The aim was to find which of 10 crystals that contain nickel had a formation energy of 0.09 eV/atom, within 0.02 eV/atom. The formation energy was calculated with PBEsol in Quantum ESPRESSO, one candidate at a time. The known values of mean atomic mass for the candidates were:

<table>
<tr><th>candidate</th><th>structure</th><th>mean atomic mass (u)</th></tr>
<tr><td>NiAgAsCl</td><td>R3m</td><td>69.23</td></tr>
<tr><td>MnAlNi2</td><td>Heusler</td><td>49.83</td></tr>
<tr><td>CrNi4</td><td>I4/m</td><td>57.35</td></tr>
<tr><td>Fe3NiO</td><td>Pm-3m</td><td>48.45</td></tr>
<tr><td>Ti3Co2NiSi3</td><td>Amm2</td><td>44.93</td></tr>
<tr><td>CoNiSe3</td><td>R-3</td><td>70.91</td></tr>
<tr><td>ZrNiSiGe</td><td>Pmn2_1</td><td>62.66</td></tr>
<tr><td>CoNi2Pd2</td><td>R3m</td><td>77.83</td></tr>
<tr><td>Fe2Ni3Pt3</td><td>Pmm2</td><td>109.13</td></tr>
<tr><td>FeCo3Ni3Pt</td><td>C2/m</td><td>75.48</td></tr>
</table>

Earlier results for crystals that contain nickel had shown that those with a higher mean atomic mass mostly had a higher formation energy. This guided the choice of candidates.

1. The search started with Ti3Co2NiSi3, for which the result was -0.85 eV/atom.
2. The result fell short of the target, and CoNi2Pd2, whose mean atomic mass was 77.83 u, was chosen for its higher mean atomic mass. It gave 0.08 eV/atom.

This was the crystal that had been looked for, and the search ended.